Identifying a crystal with a given Debye temperature among crystals that contain lithium

Using PET-MAD-S 1.6 in UPET 0.3.1, we calculated the Debye temperature for one candidate at a time in order to find which of 13 crystals that contain lithium reaches 298.8 K within 10.0 K.

Earlier calculations provide the mean nearest-neighbour distance of each candidate. These are collected in the following table.

```
candidate      structure  mean nearest-neighbour distance (Å)
CaLi           CsCl type                               3.4503
Li2InPb           I4/mmm                               2.9702
LiAgH3               R3c                               1.9011
Na2LiSc3N3Cl3         Cm                               2.3422
Li2AsPSe4             P1                               2.4089
LiHg           CsCl type                               2.8551
Li2S3             Cmc2_1                               2.2599
LiGa2             P6/mmm                               2.6308
Li3BiO4           Pmn2_1                               1.9617
Li4Zn4SbP3         P-43m                               2.5174
NaLi2Sc3N3Cl3         Cm                               2.2914
CaLiIn2            F-43m                               3.1392
LiPSe2                Cc                               2.3743
```

For crystals that contain lithium, previous calculations indicate that those with a larger mean nearest-neighbour distance mostly have a lower Debye temperature, and the next candidate was chosen on this basis.

NaLi2Sc3N3Cl3 was calculated first, with a Debye temperature of 510.5 K. The result lies above the target. The next candidate, CaLiIn2, has a larger mean nearest-neighbour distance (3.1392 Å) and gave 115.8 K. Linear estimation from the two most recent results points to a mean nearest-neighbour distance of about 2.7461 Å. Among the remaining crystals, LiHg, with 2.8551 Å, is closest and gave 147.2 K. Since the value was too low, Na2LiSc3N3Cl3 was calculated next, its mean nearest-neighbour distance of 2.3422 Å being smaller. The result was 509.9 K. A linear estimate based on the two latest results puts the target near a mean nearest-neighbour distance of 2.6407 Å. The nearest remaining candidate is LiGa2, with 2.6308 Å, which yielded 306.1 K. This crystal thus satisfies the target of 298.8 K and concludes the search.